Target: Fermi velocity of 3.528 ×10⁵ m/s, tolerance 0.200 ×10⁵ m/s. Candidates: 14 crystals with the fluorite structure. Method: LDA. Program: FLEUR. Calculations are made one candidate at a time. Prior to these calculations, all structures were relaxed with PBEsol.

Known values of mean atomic mass for all candidates:

```
candidate  mean atomic mass (u)
TiSi2                      34.7
VF2                        29.6
ZrH2                       31.1
NiSi2                      38.3
AuSb2                     146.8
TbH2                       53.6
NiAs2                      69.5
TaSi2                      79.0
LuH2                       59.0
WSi2                       80.0
VH2                        17.7
IrSn2                     143.2
HfH2                       60.2
PtGe2                     113.4
```

Selection rule, valid for crystals with the fluorite structure: a higher mean atomic mass mostly indicates a higher Fermi velocity, according to earlier results.

Run 1, NiSi2: 6.776 ×10⁵ m/s. Since the value exceeds the target, the search moves to a lower mean atomic mass. VH2, at 17.7 u, gives 3.559 ×10⁵ m/s. The search is complete: the crystal sought has been identified after two runs.